Here the biaxial strain in the (0001) plane is varied until the calculated band gap of In2O3 (R-3c) lies within 0.01 eV of 2.67 eV. All runs use HSE06@PBE in GPAW. The geometries entering the workflow had already been relaxed using PBEsol, not the method of the property calculations. The available settings are -2.4, -1.6, -0.8 and 0 %, and runs at any other setting are not possible.

At −2.4 %, the starting point, the result is 2.77 eV.

With the starting setting at the edge of what is available and its result above the target, the search can only proceed in one direction. It moves to −1.6 %, where the calculation returns 2.74 eV.

From the last two points, a linear estimate places the target at roughly +0.27 %. The run at 0 %, the closest setting on offer, returns 2.65 eV.

The target lies between the results at −1.6 % and 0 %, so the next run is at −0.8 %, between the two. It gives 2.70 eV.

The settings −0.8 % and 0 % are neighbours among those available, and the target of 2.67 eV lies between their results, yet neither result falls within the tolerance. The closest is 0 %, with 2.65 eV. A straight line between the two results reaches the target at about −0.32 %.